Calculations with SevenNet-0+D3(BJ) in SevenNet 0.13.0 are used to find, among 11 crystals of four elements, one whose longitudinal speed of sound equals 7.5 km/s within 0.2 km/s. One candidate is calculated at a time.

Earlier calculations give the following values of volume per atom for the candidates.

\begin{tabular}{lr}
\hline
candidate & volume per atom (Å³) \\
\hline
TaIn2SbO8 (Cm) & 13.014 \\
Mg4SiSnO8 (F-43m) & 10.458 \\
Li4Si3GeO10 (P1) & 11.670 \\
Cs2GePbCl6 (Fm-3m) & 32.856 \\
Sr2CdTeO6 (C2/m) & 13.964 \\
HfSi2SnO8 (I-4m2) & 10.894 \\
SrTaSbO6 (F-43m) & 13.743 \\
Cs2CdTe2O6 (R-3m) & 20.230 \\
MgCdHgO3 (Cm) & 15.318 \\
Y4HfSi3O14 (R-3m) & 10.900 \\
La2SiGeO7 (Cm) & 15.302 \\
\hline
\end{tabular}

Among crystals of four elements, a larger volume per atom has mostly gone with a lower longitudinal speed of sound in earlier results, and the search uses this as a guide.

Calculated first, Cs2GePbCl6 has a longitudinal speed of sound of 3.2 km/s.

Since the result is below target, MgCdHgO3 is chosen for its smaller volume per atom of 15.318 Å³. It gives 4.2 km/s.

Too low, so the search moves to a smaller volume per atom. Mg4SiSnO8, with 10.458 Å³, gives 7.8 km/s.

A straight line through the last two results puts the target at a volume per atom of about 10.863 Å³. Of the remaining candidates, HfSi2SnO8 comes nearest (10.894 Å³) and gives 7.4 km/s.

As the result falls within the tolerance, this crystal is the one the search was for.